Our target is a band gap of 2.2 eV, within 0.1 eV, among 8 crystals that contain potassium. Candidates are calculated one at a time with PBEsol in VASP. Each candidate's formation energy is already available from earlier calculations, and we list these values here.

| candidate | structure | formation energy (eV/atom) |
|---|---|---|
| KNaNb2O6 | Pmma | -2.6128 |
| KSrSiO3F | P-6m2 | -2.6840 |
| KYZr2O6 | Amm2 | -3.2358 |
| K5LiSe3 | P-62m | -0.9858 |
| Rb2KCrF6 | Fm-3m | -2.8193 |
| RbKAl2Br8 | Cmmm | -1.3738 |
| KCu4Se3 | P4/mmm | -0.3608 |
| KMgF3 | cubic perovskite | -3.3206 |

Earlier results for crystals that contain potassium show that those with a higher formation energy mostly have a smaller band gap, and we use this to guide the choice among them.

The first candidate is K5LiSe3, with a band gap of 1.4 eV. This is too low, so we turn to a crystal with a lower formation energy: RbKAl2Br8, whose formation energy is -1.3738 eV/atom. It gives 2.2 eV. This meets the target of 2.2 eV within the tolerance, so the search ends with this crystal.